### Ga3AlN4 (P-43m): choice of strain along [111] under uniaxial stress for a target transverse strain

The target is a transverse strain of -0.211 % for Ga3AlN4 (P-43m), with a tolerance of 0.020 %. The setting varied is strain along [111] under uniaxial stress. Each run is a SevenNet-0+D3(BJ) calculation in SevenNet 0.13.0. No setting other than -1, -0.5, +0.5 and +1 % is open for a run.

The search starts at +0.5 %. The result there is -0.102 %.

The last result was too high. The choice of the next setting follows from the fact that a crystal that is stretched in one direction usually shrinks across it. That setting is +1 %. It yields -0.201 %.

That is within the allowed distance from -0.211 %. The search is complete.